**Which of the crystals that contain aluminium has the Debye temperature we want**

The task is to find, among 12 crystals that contain aluminium, a crystal with a Debye temperature of 527 K, to within 20 K, calculating one candidate at a time with SevenNet-l3i5 in SevenNet 0.13.0. Earlier calculations provide the mean nearest-neighbour distance for all of the candidates, collected in this table:

| candidate | mean nearest-neighbour distance (Å) |
|---|---|
| AlRe2B2 (Cmmm) | 2.1419 |
| Sc3AlGa4O12 (R3) | 1.9645 |
| Ta2AlRu3 (P4/mmm) | 2.6885 |
| Al3InSb3As (R3m) | 2.6505 |
| Ta5AlSiC3 (R3m) | 2.3122 |
| AlSb3As4 (Pmm2) | 2.6406 |
| Cr2Al2C3 (C2/m) | 1.9818 |
| CsHf2AlS5O (Amm2) | 2.3189 |
| TiAl3N4 (P-43m) | 1.9278 |
| GaAlN2 (P3m1) | 1.9223 |
| AlGa5P3N3 (Cm) | 2.0595 |
| YAlGa4N6 (Cm) | 1.9560 |

We lean on earlier results for crystals that contain aluminium here, which show that those with a larger mean nearest-neighbour distance mostly have a lower Debye temperature.

We start with TiAl3N4, and its Debye temperature comes out as 678 K. We're above the target, so we pick AlRe2B2, whose mean nearest-neighbour distance of 2.1419 Å is larger. That gives 361 K. Drawing a straight line through the last two points, the target should sit near a mean nearest-neighbour distance of 2.0298 Å. The closest remaining candidate is AlGa5P3N3, at 2.0595 Å, which gives 383 K. The value is too low. The next choice is therefore YAlGa4N6, which has a smaller mean nearest-neighbour distance of 1.9560 Å, and its result is 521 K. With that result, close to 527 K, this crystal is the one the search was looking for.